For SiO2 (rutile), the minimum direct gap depends on the biaxial strain in the (100) plane. The search seeks a minimum direct gap of 5.14 eV, within 0.04 eV. The calculations use VASP with PBEsol. The possible settings are -1.6, -0.8, 0, +0.8 and +1.6 %. Values between them were not calculated.

At 0 %, the first result is 5.32 eV. The result is too high. A second run at −1.6 % shows the direction. It gives 5.70 eV. A linear estimate from the last two runs puts the target near +0.76 %. The closest setting is +0.8 %, which gives 5.14 eV. The result lies within the tolerance. No further runs were needed.